The question here concerns InBSbP (R3m): for what biaxial strain in the (0001) plane is its Debye temperature equal to 344 K, within 1 K? I address it with PBEsol, as implemented in Quantum ESPRESSO. The available data are limited to the settings -1.5, 0, +1.5 and +3 %.

The first run, at 0 %, gives 349 K. The value is above the target, and a single run does not show which way to go. A second calculation at −1.5 % gives 354 K. On a linear estimate from the last two runs, the target lies at about +1.5 %. The next run was therefore at +1.5 %, which is as close as the settings allow, and it gives 344 K. This meets the target of 344 K within the tolerance, which concludes the search.